### Matching a target effective electron mass among crystals that contain arsenic

Which of 11 crystals that contain arsenic has an effective electron mass of 0.28 mₑ, within 0.01 mₑ? The effective electron mass is calculated for one candidate at a time with TASK in GPAW. The geometries come from an earlier relaxation with r2SCAN. Earlier calculations give the minimum direct gap for each candidate. They are listed below.

\begin{tabular}{lr}
\hline
candidate & minimum direct gap (eV) \\
\hline
B3AsP2 (P3m1) & 3.1 \\
SrAl2As2 (P6\_3/mmc) & 2.1 \\
In4Cu2AsPSe4 (C222) & 0.4 \\
AlIn2As2P (Imm2) & 1.8 \\
GaBAs2 (P-4m2) & 1.3 \\
Ga2CdSnAs4 (I-42m) & 0.7 \\
BAs (zinc blende) & 3.5 \\
Al6AsN5 (P31m) & 4.4 \\
TaRuAs (half-Heusler) & 1.8 \\
Al2SbAs (Pmn2\_1) & 1.8 \\
Ga2CdGeAs4 (I-42m) & 0.9 \\
\hline
\end{tabular}

For crystals that contain arsenic, earlier results link minimum direct gap and effective electron mass. A larger minimum direct gap usually comes with a larger effective electron mass. The next candidate is chosen on this basis.

1. The first candidate is In4Cu2AsPSe4. Its effective electron mass comes out at 0.06 mₑ.
2. The value is too low. So the next pick is B3AsP2, whose minimum direct gap is larger, at 3.1 eV. It gives 0.29 mₑ.

This crystal meets the target of 0.28 mₑ. The search stops here.